You wanted to know what biaxial strain in the (010) plane brings the mean nearest-neighbour distance of Si5GeN8 (Pm) to 1.7314 Å, give or take 0.0010 Å. I ran PBEsol calculations in VASP 6.6.1 to find out. I should mention that I'm limited to -3, -2, -1 and 0 %, and runs at any other setting aren't possible.

The first run, at 0 %, gave 1.7419 Å.

Because stretching a crystal usually moves its atoms apart, a value that is too high tells you which side of the range to search. I therefore went to -1 % and got 1.7314 Å.

That falls within the tolerance, so no further runs were needed.